**Matching a minimum direct gap specification within crystals that contain sodium**

To find which of 11 crystals that contain sodium reaches a minimum direct gap of 4.2 eV (within 0.1 eV), candidates were run one by one with r2SCAN in the unnamed code. Below are the candidates with their formation energy, obtained in earlier calculations.

| candidate | structure | formation energy (eV/atom) |
|---|---|---|
| NaBiS2 | I4_1/amd | −0.87 |
| NaLaZr2O6 | Amm2 | −3.43 |
| BaNaZrBiO6 | F-43m | −2.40 |
| Na2La2Sn3O10 | I4/mmm | −2.34 |
| NaTaO3 | cubic perovskite | −2.87 |
| NaAlS2 | I-42d | −1.44 |
| ThNa2F6 | P-62m | −3.84 |
| NaCa2Sb3O10 | P4/mmm | −1.93 |
| Na3CuBr4 | P-43m | −1.43 |
| Na3PSe4 | I-43m | −0.91 |
| Na4Zn4AsP3 | P-43m | −0.37 |

For crystals that contain sodium, earlier results link a higher formation energy to a smaller minimum direct gap in most cases. The choice of candidates follows that trend. First up is ThNa2F6, at 7.4 eV. That is too high, so a crystal with a higher formation energy is next: NaCa2Sb3O10, with a formation energy of −1.93 eV/atom. It gives 0.8 eV. The next choice follows a straight line through the last two results, which reaches the target at a formation energy near −2.91 eV/atom. Nearest remaining is NaTaO3 (−2.87 eV/atom), with 3.6 eV. On a linear estimate, the target corresponds to a formation energy of about −3.07 eV/atom. Running NaLaZr2O6, the closest remaining candidate at −3.43 eV/atom, gives 4.2 eV. Target of 4.2 eV met. This crystal is the one the search was after.